## Biaxial strain in the (001) plane needed for a chosen strain normal to the plane in SiGeSn2 (P-4m2)

The strain normal to the plane of SiGeSn2 (P-4m2) should come to 1.262 %, give or take 0.100 %. We vary the biaxial strain in the (001) plane and compute the strain normal to the plane with GFN1-xTB in tblite. Calculations exist for -1, -0.5, +0.5 and +1 % and for no other settings.

Starting at +0.5 % yields −0.654 %. Because a crystal that is stretched in a plane usually gets thinner across it, a result that is too low calls for a move toward −1 %. That run gives 1.312 %.

The value is close enough. The search ends after two runs. Exactly 1.262 % would need about −0.962 %, by interpolation between runs.